**Finding the strain along [111] under uniaxial stress that gives GaIn3P4 (P-43m) a chosen mean nearest-neighbour distance**

Our goal: tune the strain along [111] under uniaxial stress until the mean nearest-neighbour distance of GaIn3P4 (P-43m) comes to 2.4349 Å, to within 0.0010 Å. Each run is a PBEsol calculation done in VASP 6.6.1. The settings we can run are -3, -2, -1 and 0 %, and those are the only ones available to us.

At -2 %, our first calculation comes out at 2.4275 Å. The value so far is too low. We know that stretching a crystal usually moves its atoms apart, so the next setting should be on the side this points to. That is 0 %, and it gives 2.4429 Å. A straight line through the last two runs reaches the target at about -1.0 %. The nearest setting we can use is -1 %, and it gives 2.4349 Å. That is within the tolerance, and the search stops after three runs.